The task is to determine the share of Zr replaced by Hf that brings the bulk modulus of ZrN (rock salt) to 288.72 GPa within 2.00 GPa. All runs use r2SCAN in VASP. Calculations can be carried out for 0, 25, 50, 75 and 100 % only, and at no other setting.

Starting at 50 %, the calculation gives 277.01 GPa. With the value too low and no direction yet known, the next setting is 100 %. Result: 292.37 GPa. With the target between the results at 50 % and 100 %, the intermediate setting 75 % is run next and gives 284.83 GPa. The results for the adjacent settings 75 % and 100 % enclose 288.72 GPa, yet each lies outside the tolerance. The closest result belongs to 100 % and amounts to 292.37 GPa. Joining the two results by a straight line gives an estimate of about 88 % for the target.